The biaxial strain in the (100) plane at which TiFeO3 (Pnma) attains a given volume per atom

For TiFeO3 (Pnma), the aim is a volume per atom of 10.2 Å³, within 0.1 Å³, by adjusting the biaxial strain in the (100) plane. Each run is calculated with SevenNet-l3i5 in SevenNet 0.13.0. Runs could be performed at -1, 0, +1 and +2 % and at no other settings.

The first run, at 0 %, gives 10.4 Å³. The value so far is too high. Since stretching a crystal usually gives it more volume, the next setting is -1 %, which gives 10.2 Å³. With this value inside the tolerance, no further runs are needed.